The question is at which pressure the lattice parameter b of InAg5Sn2 (Pmm2) reaches 6.3231 Å, within 0.0080 Å, and PBE calculations in GPAW are used to find it. Only 0, 1, 2 and 4 GPa are available as settings for the runs.

Starting at 0 GPa, the calculation yields 6.3691 Å.
At this point the result is too high. We know that pressure usually shortens the lattice parameters, so the search moves to 2 GPa, and that run gives 6.2802 Å.
A straight line through the last two runs reaches the target at about 1.0 GPa. The nearest available setting is 1 GPa, which gives 6.3215 Å.
The result is within the tolerance, which ends the search after three runs.